Which of 12 crystals that contain oxygen has a band gap of 7.813 eV, within 0.200 eV? We calculate the band gap one candidate at a time with GLLB-SC in GPAW 26.7.0. All crystals entered the calculations in structures previously relaxed with HSE06. The mean atomic masses of the candidates, known in advance, are:

```
candidate         structure  mean atomic mass (u)
SrWO4                I4_1/a                    56
Ba2ZrTiO6              Cmcm                    51
KTlO                   C2/m                    86
BaSnO3     cubic perovskite                    61
Na2CO3             P6_3/mcm                    18
ZrO2               I4_1/amd                    41
Sr2TaAlO6             Fm-3m                    48
SiGeO4                  I-4                    27
ZrTiO4                 Pmmm                    34
BaTiO3                 Amm2                    47
V2Zn2O7                C2/m                    31
WO3                  P4/nmm                    58
```

Among crystals that contain oxygen, a higher mean atomic mass has mostly gone with a smaller band gap in earlier results, and the search uses this as a guide.

1. First, ZrTiO4: the result is 3.962 eV.
2. Since the value is below the target, we turn to Na2CO3, with a lower mean atomic mass of 18 u. It returns 7.904 eV.

This crystal falls within the tolerance and is therefore the match. The search took two runs.